This entry tracks the search for the share of Ge replaced by C that brings the bulk modulus of Ge (diamond) to 377.92 GPa, within 20.00 GPa, using PBEsol calculations in VASP 6.6.1. Keep in mind that results exist only at 0, 37.5, 50, 87.5 and 100 %.

A first calculation at 50 % comes out at 185.94 GPa. The target is higher than that, but one point isn't enough to know which way to go. A run at 37.5 % gives 134.76 GPa. A linear estimate from the last two runs points to about 97 %. We use 100 %, the closest setting available, and get 450.79 GPa. A straight line through the last two runs reaches the target at about 86 %. The nearest available setting is 87.5 %, which gives 335.58 GPa. Neither 87.5 % nor 100 % gives a result within the tolerance, although the target of 377.92 GPa lies between them and no setting sits in between. The best available is 87.5 %, which gives 335.58 GPa. Drawing a straight line between the two results, the target would be reached at roughly 92 %.

Here are all the runs described above, in the order they were made.

| share replaced (%) | bulk modulus (GPa) |
|---|---|
| 50 | 185.94 |
| 37.5 | 134.76 |
| 100 | 450.79 |
| 87.5 | 335.58 |